Among 8 crystals that contain carbon, we want one with a density of states near the Fermi level of 0.217 states/eV per atom, give or take 0.010 states/eV per atom. The calculations use TM in VASP and treat one candidate per run. All structures were first relaxed with r2SCAN and then used as they were.

The table below lists the mean atomic mass of each candidate, which is already known.

```
candidate	structure	mean atomic mass (u)
Sn4C3O	R-3m	65.86
Nb3CN2	Amm2	53.12
HfV2SiC4	P3m1	44.56
V3Al2WC2	P3m1	51.83
V3CN2	Amm2	32.14
Hf4C3O	R-3m	95.75
Ti4CN3	Cmmm	30.69
Ta3CN2	Amm2	97.15
```

To choose the next candidate, the workflow relies on earlier results for crystals that contain carbon: in these, a higher mean atomic mass mostly comes with a lower density of states near the Fermi level.

1. For the first candidate, V3CN2, the calculation gives 0.279 states/eV per atom.
2. Too high, so we choose a higher mean atomic mass. The next candidate is HfV2SiC4 (44.56 u), which gives 0.591 states/eV per atom.
3. Against the rule of thumb, HfV2SiC4 takes us further from the target. Clearly other factors matter besides the mean atomic mass, so the search continues. Since the value is too high, we pick Hf4C3O, whose mean atomic mass is higher at 95.75 u. The calculation gives 0.275 states/eV per atom.
4. The result is above the target. We move to a crystal with a higher mean atomic mass, Ta3CN2 at 97.15 u, and obtain 0.220 states/eV per atom.

Its result is within the tolerance, so the search stops here with this crystal as the answer.